Which of the 14 crystals that contain oxygen has an electronic permittivity within 0.20 of 5.73? I calculated the candidates in turn with PBE, using VASP. The table below gives the minimum direct gap of the candidates, taken from earlier calculations.

| candidate | structure | minimum direct gap (eV) |
|---|---|---|
| Zr3TiO8 | I-42m | 3.4 |
| Ba2LaNbO6 | Fm-3m | 3.1 |
| Li2WGeO6 | R-3 | 3.1 |
| BeSO4 | I-4 | 7.0 |
| NbBiO4 | P2/c | 2.3 |
| Hf3GeO8 | P-43m | 4.4 |
| Ba2ZrO4 | I4/mmm | 3.2 |
| SrTi2SnO6 | P4/mmm | 1.7 |
| Li2ZrMoO6 | R3 | 2.7 |
| KLaTi2O6 | I-42m | 1.9 |
| La2TiPbO6 | R-3 | 2.2 |
| HfTiO4 | F-43m | 4.0 |
| KLaZr2O6 | P4/mmm | 3.3 |
| CaTiO3 | R-3 | 3.7 |

The choice of the next candidate is guided by earlier results for crystals that contain oxygen, in which a larger minimum direct gap mostly coincided with a lower electronic permittivity.

The first candidate is SrTi2SnO6, with a calculated electronic permittivity of 7.59.

Since the result is above the target, I chose a crystal with a larger minimum direct gap, namely Zr3TiO8 (3.4 eV), which gave 5.71.

That matches the target of 5.73, so this crystal is the one looked for.